For W5MoN6 (P-6m2), which pressure gives a lattice parameter a of 2.857 Å? A result within 0.003 Å counts. We find out with PBE in VASP. Keep the available settings in mind. They are 0, 5, 10 and 20 GPa, and nothing in between.

We start at 0 GPa. The result is 2.870 Å.

The last value was too high. Since pressure usually shortens the lattice parameters, the right move is toward 5 GPa. The result there is 2.856 Å. The search ends here, after two runs, since this result meets the target within the tolerance.